### A scan over the isotropic strain to reach a wanted pressure for Nb (bcc)

This search asks which isotropic strain gives Nb (bcc) a pressure of -6.0 GPa, within 1.0 GPa. The calculations are done with LDA in the unnamed plane-wave code. Runs can be done at -3, -2.5, -2, -1, -0.5, +0.5, +1, +1.5, +2 and +3 %, but not at any setting in between or beyond.

The first run, at +2 %, gives -10.1 GPa.
The value we have is too low, and we know that compressing the lattice raises the pressure. That points us to -0.5 %. This run gives 2.9 GPa.
A straight line through the last two runs reaches the target at about +1.21 %. The nearest available setting is +1 %, which gives -5.4 GPa.
That falls close enough to -6.0 GPa, and the search is done.